## The formation energy of crystals that contain samarium and a search for a chosen value

We are looking for a crystal among 13 crystals that contain samarium whose formation energy is -0.742 eV/atom to within 0.100 eV/atom. The formation energy is calculated for one candidate after another, using PBEsol in the unnamed code. We do not need to calculate the mean atomic mass, because it is already known for all candidates, and the table lists it.

| candidate | mean atomic mass (u) |
|---|---|
| Sm2AgAuSb4 (P-4m2) | 136.58 |
| SmGd (NiAs type) | 153.81 |
| SmCoBiF (P4/nmm) | 109.32 |
| SmY (NiAs type) | 119.63 |
| SmYO2F2 (R3m) | 51.54 |
| NdSmMg2 (Heusler) | 85.80 |
| SmGa3Pt (I-4m2) | 110.92 |
| NdSmZn2 (Heusler) | 106.34 |
| SmCoSbF (P4/nmm) | 87.51 |
| SmCoPF (P4/nmm) | 64.82 |
| PrSmO3 (P2/m) | 67.85 |
| SmClO (P4/nmm) | 67.27 |
| SmCdPd (P-62m) | 123.06 |

A useful guide here comes from earlier results for crystals that contain samarium. In these, a higher mean atomic mass is mostly found together with a higher formation energy, and we chose candidates accordingly.

1. The calculation for SmCdPd, the first candidate, gives -0.616 eV/atom.
2. We need to bring the value down, so the next crystal should have a lower mean atomic mass. We pick SmGa3Pt (110.92 u) and get -0.688 eV/atom.

So this is the crystal that was sought, and the search ends at this point.